To locate the biaxial strain in the (001) plane at which BaCaW2O8 (I-4) attains a volume per atom of 14.479 Å³ within 0.010 Å³, we performed PET-OMAD-S calculations in UPET 0.3.1 at several settings. Only the settings -1.5, -1, -0.5 and 0 % are admissible in the runs, which means that the search proceeds over these values alone.

The first run, at 0 %, gives 14.703 Å³. As the current result is too high and stretching a crystal usually gives it more volume, the search continues on the side this indicates, with -1 %. That run gives 14.556 Å³. From a straight line through the last two points, the target should lie at about -1.52 %. The closest setting that can be used is -1.5 %, which yields 14.484 Å³. That is close enough to the target, so the search stops at this point, having taken three runs.

The complete sequence of runs, from the first to the last, is given in the following table.

<table>
<tr><th>strain (%)</th><th>volume per atom (Å³)</th></tr>
<tr><td>0</td><td>14.703</td></tr>
<tr><td>-1</td><td>14.556</td></tr>
<tr><td>-1.5</td><td>14.484</td></tr>
</table>